Search among crystals of space group Cmcm for a target mean nearest-neighbour distance

Among 15 crystals of space group Cmcm, one with a mean nearest-neighbour distance of 1.854 Å (tolerance 0.060 Å) is sought. Candidates are calculated one by one using MACE-MPA-0 in MACE.

Candidates and their known mean atomic masses:

```json
[
  {"candidate": "Ni2CuIr", "mean atomic mass (u)": 93},
  {"candidate": "PbTe", "mean atomic mass (u)": 167},
  {"candidate": "Ba4BiAs", "mean atomic mass (u)": 139},
  {"candidate": "MnPO4", "mean atomic mass (u)": 25},
  {"candidate": "HfGe2", "mean atomic mass (u)": 108},
  {"candidate": "TaVO5", "mean atomic mass (u)": 45},
  {"candidate": "LaMnSi2", "mean atomic mass (u)": 63},
  {"candidate": "CaFeSO", "mean atomic mass (u)": 36},
  {"candidate": "Al2O3", "mean atomic mass (u)": 20},
  {"candidate": "InCd2O", "mean atomic mass (u)": 89},
  {"candidate": "CaRhO3", "mean atomic mass (u)": 38},
  {"candidate": "SnS", "mean atomic mass (u)": 75},
  {"candidate": "Pd", "mean atomic mass (u)": 106},
  {"candidate": "FeB", "mean atomic mass (u)": 33},
  {"candidate": "RbClO4", "mean atomic mass (u)": 31}
]
```

Earlier results for crystals of space group Cmcm show that those with a higher mean atomic mass mostly have a larger mean nearest-neighbour distance. This guides the choice of candidates.

The first candidate is Ba4BiAs. Its mean nearest-neighbour distance comes out as 3.495 Å. This is too high, so a crystal with a lower mean atomic mass is next: Al2O3, with 20 u. It gives 1.879 Å. Al2O3 gives 1.879 Å, which is within tolerance. The search is complete after two runs.